This search runs through 13 crystals of three elements one by one. It stops at a volume per atom of 24.7 Å³, within 0.7 Å³. All calculations use PBE+D3(BJ) in VASP 6.6.1. The mean atomic mass of all candidates is already at hand:

\begin{tabular}{lrr}
\hline
candidate & structure & mean atomic mass (u) \\
\hline
Ga4Te3Se3 & Cm & 89.86 \\
KMgH3 & cubic perovskite & 13.29 \\
GaIn3Te4 & Pm & 115.57 \\
TiTeSe & P-3m1 & 84.81 \\
CdSnBr6 & R3 & 88.82 \\
Cu4Te3Se & P4mm & 89.49 \\
SnPbSb2 & R3m & 142.36 \\
ZnSn3O4 & I4mm & 60.69 \\
SiPbP2 & P3m1 & 74.31 \\
NbPS4 & Cm & 42.02 \\
MgSn5O6 & Cm & 59.49 \\
AlBAs2 & P-4m2 & 46.91 \\
Pt4SnSe10 & C2/m & 112.58 \\
\hline
\end{tabular}

Earlier results cover crystals of three elements. In these, the volume per atom is mostly larger where the mean atomic mass is higher. The search uses this as a guide. The first candidate is ZnSn3O4. Its volume per atom comes out at 17.1 Å³. The value lies below the target. A candidate with a higher mean atomic mass is needed. Ga4Te3Se3, at 89.86 u, gives 24.5 Å³. The result for Ga4Te3Se3 is 24.5 Å³, which meets the target. The search is done.